The target is a volume per atom of 22.017 Å³ ± 0.010 Å³ for La2CuAgSi2 (P-6m2). The strain along [0001] under uniaxial stress is varied, and each setting is evaluated with PBEsol in VASP. Of all conceivable settings, runs are possible only at -0.8, 0, +0.8 and +1.6 %.

The search was started at 0 %, where a value of 21.841 Å³ was obtained. It is known that stretching a crystal usually gives it more volume. Because the current value is too low, +0.8 % was chosen next, and it yielded 21.931 Å³. A linear estimate from the last two results places the target near +1.56 %. The closest available setting is +1.6 %, which gave 22.021 Å³. The target of 22.017 Å³ is thereby met within the tolerance, and the search was stopped.